Calculations with PBE+D4 in CP2K 2026.2 are used to determine the shear strain between [11-20] and [1-100] at which In5As4P (R3m) has a mean nearest-neighbour distance of 2.6194 Å, within 0.0005 Å. Calculations are available only at 0, +1.12, +2.25 and +3.38 %, so the question can be answered only for these settings.

For the first run, at 0 %, the value obtained is 2.6239 Å.

Because the opening run at the extreme end of the range already produced a value above the target, the search could move in one direction only. At +2.25 % the result was 2.6183 Å.

The runs at 0 % and +2.25 % fall on either side of the target. A run at +1.12 %, between them, gives 2.6210 Å.

The target 2.6194 Å falls between the results for +1.12 % and +2.25 %, which are adjacent settings. Both miss the tolerance. Closest: +2.25 %, at 2.6183 Å. A straight line between the two results crosses the target near +1.8 %.

Listed in the table that follows are all of the runs discussed above, from first to last.

| strain (%) | mean nearest-neighbour distance (Å) |
|---|---|
| 0 | 2.6239 |
| 2.25 | 2.6183 |
| 1.12 | 2.6210 |